The task is to find, among 16 crystals that contain tantalum, a crystal whose Young's modulus is 249 GPa, with a tolerance of 10 GPa. Each candidate is calculated in turn using PET-OMat-S in UPET 0.3.1. Earlier calculations give the formation energy for every candidate, as set out in the following table.

```
candidate	formation energy (eV/atom)
TaCr2WP4 (Amm2)	-0.523
Ta2Nb4CN2 (C2)	-0.769
TiTaIr2 (P4/mmm)	-0.735
TaNi6Si3Ge3 (P-6m2)	-0.316
TiTaAlRu (P4mm)	-0.332
Ta3Si4Ge2 (C2)	-0.366
TiTa2NbN4 (Pmm2)	-1.299
TaNbC2 (C2)	-0.154
Ta3Nb (Fm-3m)	0.006
Ta3NbN4 (Pmm2)	-1.185
Ta2Nb2CN3 (P4/mmm)	-0.843
TiTaCo3Ru3 (P4mm)	-0.195
Ta2Nb3CN4 (I4/mmm)	-0.885
TaCrC2 (P-6)	0.122
TaVC2 (P-6m2)	-0.376
TaCrN2 (Pmm2)	-0.815
```

For crystals that contain tantalum, previous results indicate that the Young's modulus is mostly lower where the formation energy is higher. The search makes use of this when choosing the next crystal.

The search begins with Ta2Nb4CN2, for which the calculation gives 269 GPa.

That is too high, so the next candidate is a crystal with a higher formation energy: TiTaIr2, whose formation energy is -0.735 eV/atom. It gives 249 GPa.

The result fits the target, so this is the crystal in question. In all, two runs were made.